The aim is to identify, among 14 crystals of two elements, a crystal whose effective electron mass is 0.094 mₑ within 0.020 mₑ. Candidates are calculated sequentially with PBE+D3, using VASP. Values of band gap for the candidates, as obtained in earlier calculations, are collected below.

<table>
<tr><th>candidate</th><th>structure</th><th>band gap (eV)</th></tr>
<tr><td>SiSe2</td><td>Ibam</td><td>1.615</td></tr>
<tr><td>SrS</td><td>rock salt</td><td>2.456</td></tr>
<tr><td>CdSe</td><td>wurtzite</td><td>0.624</td></tr>
<tr><td>GeSe2</td><td>Ibam</td><td>0.770</td></tr>
<tr><td>CdS</td><td>P6_3mc</td><td>1.133</td></tr>
<tr><td>Li3P</td><td>P6_3/mmc</td><td>0.642</td></tr>
<tr><td>ZnS</td><td>P6_3mc</td><td>2.182</td></tr>
<tr><td>CdTe</td><td>wurtzite</td><td>0.728</td></tr>
<tr><td>BAs</td><td>zinc blende</td><td>1.184</td></tr>
<tr><td>CdCl2</td><td>R-3m</td><td>3.403</td></tr>
<tr><td>AgCl</td><td>rock salt</td><td>0.905</td></tr>
<tr><td>Mg3P2</td><td>P-3m1</td><td>1.198</td></tr>
<tr><td>Na3P</td><td>P6_3/mmc</td><td>0.551</td></tr>
<tr><td>SiO2</td><td>Ima2</td><td>5.645</td></tr>
</table>

For crystals of two elements, earlier results indicate that the effective electron mass is mostly larger where the band gap is larger. This trend is used to select the next candidate.

For the first candidate, CdCl2, the effective electron mass comes out as 0.377 mₑ. This is above the target, so a crystal with a smaller band gap is taken next: Mg3P2, with a band gap of 1.198 eV. It gives 0.338 mₑ. Since the value exceeds the target, the search moves to a smaller band gap and takes Na3P (0.551 eV). Its result is 0.091 mₑ. This meets the target within the tolerance, and the crystal sought is thus identified.